To find a crystal with a band gap of 0.57 eV within 0.10 eV among 13 crystals that contain bromine, candidates are calculated one after another with PBE in the unnamed plane-wave code.

The table below lists the formation energy of every candidate, taken from earlier calculations.

```
candidate,formation energy (eV/atom)
Ag4BrCl3 (Pm-3m),-0.431
Rb2SnBr3Cl3 (Fmm2),-1.416
Hg2PBr (R-3m),0.015
Cs2Rb2BrCl3 (P4mm),-1.906
Mn2PBr (Cm),-0.366
Hf2Si2PBr (P4mm),-0.713
Na4MgTe2Br2 (I4/mmm),-1.104
CsBa2AsBr2 (P-6m2),-1.650
CsCuAuBr3 (Ama2),-0.768
K3IBr2 (P-3m1),-1.751
Na4MgTe2BrCl (I4mm),-1.149
Pb2BrClF2 (P4mm),-1.759
K2SnBr6 (P4/mnc),-1.278
```

For crystals that contain bromine, earlier results link a higher formation energy with a smaller band gap in most cases, which indicates where to look next.

The first candidate is Hg2PBr, with a band gap of 0.00 eV. A value that is too low calls for a lower formation energy, so Mn2PBr, whose formation energy is -0.366 eV/atom, is calculated next, giving 0.00 eV. This is too low, so a crystal with a lower formation energy is next: Hf2Si2PBr, with -0.713 eV/atom. It gives 0.00 eV. The next candidate, Na4MgTe2Br2, has a lower formation energy of -1.104 eV/atom, chosen because the last result was too low. Its result is 0.52 eV. This is the crystal sought, and the search ends.